A worked search: mean nearest-neighbour distance across crystals that contain zinc

We have 11 crystals that contain zinc. We want one with a mean nearest-neighbour distance of 2.43 Å, give or take 0.02 Å. Each candidate is calculated in turn, using PET-OMat-S+D3(BJ) in UPET 0.3.1. To guide the choice, we use the mean atomic mass. It is known for all candidates, as listed below.

```
candidate      structure  mean atomic mass (u)
Zn3CdS4            P-43m                 54.60
Cs6ZnSnTe6            Cm                124.80
ZnGaCuSe3             Cm                 72.59
ZnCu2GeSe4           I-4                 72.62
ZnCdSe2            P-4m2                 83.93
ZnSnS3               R-3                 56.05
LiZnN       half-Heusler                 28.78
Zn2BeHgTe4         I-42m                106.35
ZnSnO3               R-3                 46.42
Zn2BeS3              R3m                 39.33
Zn6TeS5               C2                 56.68
```

For crystals that contain zinc, past results show a trend. When the mean atomic mass is higher, the mean nearest-neighbour distance is mostly larger as well. We let this guide the search. We start with ZnCu2GeSe4. The result is 2.40 Å. With the result below the target, the search moved to Zn2BeHgTe4, whose mean atomic mass is higher at 106.35 u, and obtained 2.60 Å. Since the value exceeds the target, the next candidate should have a lower mean atomic mass. This is ZnCdSe2, at 83.93 u, which yields 2.51 Å. So far, nothing fits. Our rule, applied to the results, narrows the mean atomic mass to the range from 72.62 u to 83.93 u. We have no untried crystal in that range. The best we found was ZnCu2GeSe4, at 2.40 Å.